At which pressure does the density of AlInSbP (Pmm2) reach 4.52 g/cm³, within 0.01 g/cm³? I answer this with r2SCAN calculations in VASP. The available settings are 0, 0.5, 1 and 2 GPa, and I have no runs between them.

The run at 0 GPa comes first and gives 4.49 g/cm³. The last result was too low. Since pressure raises the density, the target lies toward 1 GPa, and that run gave 4.56 g/cm³. A straight line through the last two runs reaches the target at about 0.43 GPa. The nearest available setting is 0.5 GPa, which gives 4.52 g/cm³. The target is met at 0.5 GPa, with 4.52 g/cm³, after three runs.